**Crystals that contain barium: search by band gap**

Among 14 crystals that contain barium, one with a band gap of 1.09 eV (tolerance 0.20 eV) is wanted. Candidates are calculated singly with PBE+D4 in CP2K 2026.2. All calculations start from structures relaxed with PBEsol.

The mean atomic mass is available for each candidate beforehand:

| candidate | mean atomic mass (u) |
|---|---|
| Ba2ZnSb2 (Ibam) | 116.7 |
| BaCa2S3 (P-3m1) | 52.3 |
| BaAl2Ga2 (I4/mmm) | 66.1 |
| BaAlAsO3F2 (P-62c) | 40.7 |
| BaAl4 (I4/mmm) | 49.1 |
| BaAlBO3F2 (P-62c) | 32.6 |
| Ba2Cu2SbP (P-6m2) | 92.4 |
| Ba2ZnBi2 (Ibam) | 151.6 |
| BaAlGaO3F2 (P-62c) | 40.0 |
| Ba2ZnAs2 (Ibam) | 98.0 |
| BaCu2S2 (I4/mmm) | 65.7 |
| BaAlPO3F2 (P-62c) | 35.2 |
| BaGa4 (I4/mmm) | 83.2 |
| Ba2SiO4 (Pnma) | 52.4 |

For crystals that contain barium, earlier results link a higher mean atomic mass to a smaller band gap in most cases. This trend guides which candidate is tried next.

1. The search begins with BaGa4, whose band gap is 0.00 eV.
2. Since the value is too low, we choose BaCu2S2, whose mean atomic mass is lower at 65.7 u. The result is 0.33 eV.
3. That is too low, so a crystal with a lower mean atomic mass comes next: Ba2SiO4, with a mean atomic mass of 52.4 u. It gives 4.99 eV.

The search was aimed at 1.09 eV and is now closed without a result. Going by the results and the rule used to pick candidates, the mean atomic mass should lie between 52.4 u and 65.7 u. No untried candidate sits in that interval. The best approach came from BaCu2S2, with 0.33 eV.